## Finding the biaxial strain in the (001) plane at which ZrNbW2N4 (Pmm2) reaches a given volume per atom

At what biaxial strain in the (001) plane does the volume per atom of ZrNbW2N4 (Pmm2) reach 10.331 Å³, to within 0.010 Å³? We answer this with calculations using PBEsol in VASP 6.6.1. We are restricted to the settings -1.5, -1, -0.5 and 0 %, and no other runs can be performed.

Our first run is made at 0 %, and it gives 10.472 Å³. So far the value is too high. Since stretching a crystal usually gives it more volume, the next setting should lie on the side that corrects this, and we therefore try -0.5 %, which gives 10.405 Å³. A straight line through the last two runs reaches the target at about -1.05 %. The nearest available setting is -1 %, and it gives 10.338 Å³. This is within the tolerance of the target, so the search ends here.